Finding the pressure at which AlB2SbP2 (P3m1) reaches a target lattice parameter a

We determine at what pressure the lattice parameter a of AlB2SbP2 (P3m1) comes to 3.55 Å within a tolerance of 0.01 Å. The calculations are carried out with PBE in VASP. Runs are available at 0, 2.5, 5 and 10 GPa and at no other setting.

The search opens with a run at 0 GPa, which gives 3.62 Å. As the current result is too high and pressure usually shortens the lattice parameters, the search continues on the side this indicates, with 2.5 GPa. That run gives 3.59 Å. The linear estimate from the last two runs places the target at roughly 5.8 GPa, so the next run is made at 5 GPa, the nearest setting available. It gives 3.56 Å. This lies within the tolerance around the target of 3.55 Å, so the search ends here after three runs.